## Candidates for a target effective hole mass among crystals of space group P-3m1

Objective: identify which of 9 crystals of space group P-3m1 has an effective hole mass of 0.4 mₑ, within 0.1 mₑ. The effective hole mass is calculated with r2SCAN in the unnamed code, one candidate at a time.

Minimum direct gap for each candidate, from earlier calculations:

| candidate | minimum direct gap (eV) |
|---|---|
| Ca2ZnO3 | 3.96 |
| ScAl2InO6 | 3.83 |
| HfSiO4 | 4.36 |
| V2In4O7 | 0.59 |
| GaInN2 | 1.11 |
| ScInN2 | 1.43 |
| La2LuAl3O9 | 4.15 |
| CdPb2SeS2 | 1.11 |
| La2ScAl3O9 | 2.60 |

The choice of candidate follows a trend seen in earlier results for crystals of space group P-3m1. There, a larger minimum direct gap mostly comes with a larger effective hole mass.

1. The search starts with Ca2ZnO3, which gives 0.9 mₑ.
2. The last value is too high. Moving to a smaller minimum direct gap, the next candidate is La2ScAl3O9, with 2.60 eV. It gives 0.8 mₑ.
3. Since the value exceeds the target, CdPb2SeS2 is chosen next for its smaller minimum direct gap of 1.11 eV. Result: 0.5 mₑ.

The target of 0.4 mₑ is met by this crystal, and the search stops here.